Screening crystals of space group Cmmm by maximum atomic spin moment

Among 14 crystals of space group Cmmm, we seek one with a maximum atomic spin moment of 2.71 μB, allowing a deviation of 0.08 μB. Each candidate is calculated separately with WC, using SIESTA. The crystal structures used here had already been relaxed with PBE before these calculations were run.

Earlier calculations supply the density of states near the Fermi level of the candidates, and the table below gathers these values.

| candidate | DOS within 0.2 eV of the Fermi level (states/eV per atom) |
|---|---|
| MnFe3 | 0.98 |
| Al2CoCuRu2 | 0.83 |
| Fe3Pd | 0.79 |
| VWO4 | 0.46 |
| MnRu3 | 1.77 |
| Fe5CuPt2 | 0.80 |
| TiCrO4 | 0.26 |
| CoNiPdPt | 1.23 |
| Fe3Co2Ni | 0.96 |
| NiCuF4 | 0.80 |
| Fe5NiPt2 | 0.85 |
| TiTaO4 | 0.53 |
| Fe5Pt2Os | 1.25 |
| TiRuO4 | 0.58 |

Since earlier results for crystals of space group Cmmm show that those with a higher density of states near the Fermi level mostly also have a larger maximum atomic spin moment, the density of states near the Fermi level served as a guide in choosing the next candidate. The search begins with TiRuO4, and the calculation gives 0.78 μB. That result is too low, so the next candidate is a crystal with a higher density of states near the Fermi level: Fe5Pt2Os, whose density of states near the Fermi level is 1.25 states/eV per atom. It gives 2.72 μB. With this the search ended, since this crystal meets the target of 2.71 μB, after two runs in total.